We looked for a crystal with a minimum direct gap of 1.25 eV, within 0.10 eV, among 10 crystals that contain gallium. Each candidate was calculated in turn with LDA in CP2K. Relaxation of the crystal structures had been carried out earlier, with PBE.

For every candidate, the mean atomic mass had been known beforehand. The values are given below.

```
candidate,structure,mean atomic mass (u)
AlGa7N8,Cm,39
ScAlGa2O6,R3,31
AlGaO3,Cm,29
Sc8Al2GaInN12,P-1,32
GaAlAs2,C2,62
Al2GaN3,Pm,28
Al3GaO6,R3,25
AlGa2InO6,R3,38
ScGaO3,C2/m,33
Al3GaO6,Cm,25
```

For crystals that contain gallium, earlier work had found that the minimum direct gap tended to be smaller when the mean atomic mass was higher. This served as a guide in choosing candidates. A first calculation, for Al3GaO6 (R3), gave a minimum direct gap of 4.43 eV. Since the result was too high, the search moved to GaAlAs2, a crystal with a higher mean atomic mass of 62 u. Its value was 0.73 eV. As the value was below the target, AlGa7N8 was calculated next, having a lower mean atomic mass, 39 u. It gave 1.94 eV. At this stage the search was ended, having found no crystal that met the requirement. The guiding rule, applied to the results so far, called for a mean atomic mass between 39 u and 62 u. The untried candidates were examined and none lay within those bounds. GaAlAs2 had given the nearest result, with 0.73 eV.